To find the biaxial strain in the (0001) plane at which SrCa2F6 (P-3m1) has a band gap of 8.02 eV (within 0.01 eV), I ran a series of r2SCAN calculations with the unnamed plane-wave code. The geometries used here come from an earlier relaxation with PBEsol. Runs are only possible at -3.6, -2.4, -1.2 and 0 %, so the answer has to come from one of those settings.

A first calculation at 0 % comes out at 7.82 eV. The first run used the setting at the very end of the range, and its result was too low, so the search continued with the settings on the only side left, beginning with -2.4 %. It gave 7.96 eV.

A straight line through the last two runs reaches the target at about -3.4 %. The nearest available setting is -3.6 %, which gives 8.03 eV. The result is within the tolerance, which ends the search after three runs.